This report tracks a search among 10 nitrogen-doped crystals for a substitution energy of 4.4 eV within 0.2 eV, using PBE in Quantum ESPRESSO 7.5, one candidate per run.

The table lists the change in volume per atom of each candidate as obtained in earlier calculations.

```
candidate  crystal structure                                                             defect  change in volume (%)
Mg2Zn3O5                 R3m                                          N-doped, cell of 30 atoms                  0.09
Ba2ZrTiO6               P4mm                                          N-doped, cell of 40 atoms                  0.72
HfMoC                   P3m1                                          N-doped, cell of 27 atoms                 −0.26
Hf3TiC4                 R-3m                                          N-doped, cell of 32 atoms                 −0.39
TiNbC2                  R-3m                                          N-doped, cell of 28 atoms                 −0.33
Si4GeC                    Cm                                          N-doped, cell of 36 atoms                  0.15
Ta2Pb2O7               Fd-3m                                          N-doped, cell of 44 atoms                 −0.11
YB2                   P6/mmm  N-doped, −1% biaxial strain in the (0001) plane, cell of 24 atoms                 −0.35
Sr2CuO4               I4/mmm                                          N-doped, cell of 35 atoms                  1.07
Ge3C                    P3m1                                          N-doped, cell of 36 atoms                  0.60
```

The choice is guided by earlier results for nitrogen-doped crystals: there, a larger change in volume per atom mostly means a higher substitution energy.

We start with N-doped Mg2Zn3O5. Its substitution energy comes out as 4.8 eV. Too high. We move to a smaller change in volume per atom and take N-doped Ta2Pb2O7 (−0.11 %), which gives 4.5 eV. This crystal fits the target within tolerance, so the search stops here.